The task is to pick, from 16 crystals that contain indium, a crystal whose Young's modulus is 43 GPa, within 10 GPa. The Young's modulus is computed with MACE-MPA-0+D3(BJ) in MACE, one candidate after another. For each candidate we already have the volume per atom from earlier calculations:

```
candidate            volume per atom (Å³)
Zn2AlGaIn2O8 (C2/m)                11.543
AlInSe3 (R32)                      22.753
Al2GaIn3N6 (P3m1)                  13.164
Al2InSbAs2 (Cm)                    26.279
GaInTeSe (P-3m1)                   29.618
InSbSe3 (R3m)                      25.549
Lu2InSbO6 (R3)                     13.639
YSc7In4N12 (I4mm)                  12.007
Al2GaIn2As5 (Cm)                   24.913
AlGaIn2O6 (P-6m2)                  11.424
Zn2AlGa2InO8 (C2/m)                10.952
Al3GaIn2N6 (P31m)                  12.216
In4SbP3 (P-43m)                    27.963
Al3InO6 (Pc)                        9.246
InAlN2 (P3m1)                      12.868
InAlSb2 (P-4m2)                    31.634
```

Earlier results show that, for crystals that contain indium, those with a larger volume per atom mostly have a lower Young's modulus. The choice of candidates follows this. The first candidate, Lu2InSbO6, gives 97 GPa. That is too high, so the next candidate should have a larger volume per atom: AlInSe3, with 22.753 Å³. It gives 56 GPa. Fitting a straight line to the last two results suggests a volume per atom of about 25.643 Å³. Among the remaining candidates, InSbSe3 (25.549 Å³) is nearest, and it gives 37 GPa. This crystal matches the target within tolerance, which ends the search.